## Screening crystals of four elements for a specified shear modulus

The aim is to identify, among 14 crystals of four elements, a crystal whose shear modulus is 24.4 GPa to within 2.0 GPa. Candidates are calculated one after another with SevenNet-l3i5 using SevenNet 0.13.0.

The mean nearest-neighbour distance of each candidate is known from earlier calculations and is listed below.

| candidate | structure | mean nearest-neighbour distance (Å) |
|---|---|---|
| La2AlBiO6 | R-3 | 2.0829 |
| CoPdPt2Si4 | Pm | 2.3728 |
| ZrHf2NbO8 | Amm2 | 2.0593 |
| Co3NiSi3Ge | R3 | 2.3465 |
| Ba2NbInO6 | P4/mmm | 2.2152 |
| ScAlIn2O6 | R-3 | 1.9979 |
| Mg2Si2GeO8 | C2/m | 1.7236 |
| HfZnIn2O6 | P-6m2 | 2.0641 |
| Zr2SiGeO8 | I-4 | 1.8032 |
| GaInAg2O4 | P2/m | 2.0766 |
| NiPtSiGe | Pmn2_1 | 2.3974 |
| BaSrZr2O6 | Pmm2 | 2.2390 |
| MgZn4Te2Se3 | R3m | 2.5506 |
| ScAl2InO6 | P-3m1 | 1.9411 |

The choice of candidate is guided by earlier results for crystals of four elements: where the mean nearest-neighbour distance is larger, the shear modulus is mostly lower.

The first calculation, for Zr2SiGeO8, yields 81.5 GPa.

As the result exceeds the target, the next candidate should have a larger mean nearest-neighbour distance. NiPtSiGe, with 2.3974 Å, yields 38.8 GPa.

The value is above the target. Next comes a crystal with a larger mean nearest-neighbour distance: MgZn4Te2Se3, at 2.5506 Å. Its result is 19.3 GPa.

The search closes here without a result. According to the results collected and the rule used to guide the search, a crystal meeting the aim would have a mean nearest-neighbour distance from 2.3974 Å to 2.5506 Å, and no untried candidate lies in this range. The closest approach, 19.3 GPa, belongs to MgZn4Te2Se3.